I searched for the strain along [110] under uniaxial stress at which the uniaxial stress of CsKTeCl6 (F-43m) comes to -0.210 GPa, with a tolerance of 0.040 GPa, running PET-MAD-S 1.6 in UPET. My runs are limited to -2, -1, +1 and +2 %, with nothing in between.

First I tried -2 %. That gives -0.458 GPa. So far the value is too low. We know that more stretching needs more tensile stress, so the next setting I tried was -1 %. It gave -0.212 GPa. Since this is within the tolerance, I ended the search here.